**WO2 (rutile): the biaxial strain in the (110) plane that gives a wanted mean nearest-neighbour distance**

Using the unnamed code and PBEsol, we sought the biaxial strain in the (110) plane at which the mean nearest-neighbour distance of WO2 (rutile) comes to 1.943 Å, with a tolerance of 0.002 Å. Runs are available only at -3, -2, -1 and 0 %.

First result: 1.964 Å, at 0 %. −2 % is run next, because the value is too high and stretching a crystal usually moves its atoms apart. It gives 1.943 Å. That matches 1.943 Å within tolerance, so the search stops here, after two runs.